## Target refractive index at 589 nm with excitons among crystals that contain oxygen

This page records a search among 10 crystals that contain oxygen for a refractive index at 589 nm with excitons of 2.19, with a tolerance of 0.02. Each candidate is calculated in turn with G0W0+BSE in VASP 6.6.1. Before these calculations, all structures had been relaxed using HSE06. We already have the mean atomic mass for all the candidates. It is given in the table below.

| candidate | mean atomic mass (u) |
|---|---|
| BaSrSnO4 (Cmc2_1) | 58.2 |
| MgGeO3 (Cmcm) | 29.0 |
| Ca2PbO4 (I4/mmm) | 50.2 |
| NbBiO4 (P2/c) | 61.0 |
| LiTaO3 (R3c) | 47.2 |
| SiGeO4 (F-43m) | 27.5 |
| NbAlO4 (C2/m) | 30.6 |
| Ca2ScTaO6 (Fm-3m) | 40.2 |
| Ca2Ti2SO5 (Fmm2) | 28.8 |
| TiO2 (P6_3/mmc) | 26.6 |

Among crystals that contain oxygen, a higher mean atomic mass has mostly gone with a higher refractive index at 589 nm with excitons in earlier results. We use this to choose the next candidate. For NbAlO4, the first candidate, the calculated refractive index at 589 nm with excitons is 1.98. The value falls short of the target, which points to a higher mean atomic mass. The next candidate is Ca2ScTaO6, with 40.2 u, giving 2.18. This is the crystal in question, found after two runs.